What biaxial strain in the (010) plane gives Si3SnO8 (C2/m) a maximum zone-centre phonon frequency without LO shift of 890 cm⁻¹, within 4 cm⁻¹? PBEsol calculations in VASP 6.6.1 provide the answer. The choice is limited to -2, -1, 0, +1 and +2 %, since runs are possible only there.

A first run at 0 % yields 870 cm⁻¹. The result lies below the target, and one run cannot tell which way to move. Trying +2 % gives 834 cm⁻¹. By a straight line through the last two points the target lies at about −1.1 %. The run at −1 %, nearest to it, gives 890 cm⁻¹. That lies close enough to the target of 890 cm⁻¹, and the search stops here.

Below, each run appears in the order in which it was made.

| strain (%) | max. phonon at Γ, no LO shift (cm⁻¹) |
|---|---|
| 0 | 870 |
| 2 | 834 |
| −1 | 890 |